The aim is to find the biaxial strain in the (0001) plane at which the volume per atom of WC (R3m) reaches 9.97 Å³, to within 0.03 Å³. This is answered with rev-vdW-DF2 calculations in VASP. Runs may be carried out at -3.6, -2.4, -1.2 and 0 %, and at no other settings.

At 0 %, the starting point, the result is 10.47 Å³. It is known that stretching a crystal usually gives it more volume. With the present value too high, the search therefore moves to -1.2 %, which returns 10.31 Å³. The last two points, joined by a straight line, meet the target at around -3.7 %. Taking the nearest available setting, -3.6 %, the result is 9.97 Å³. This falls within tolerance, so the search is complete after three runs.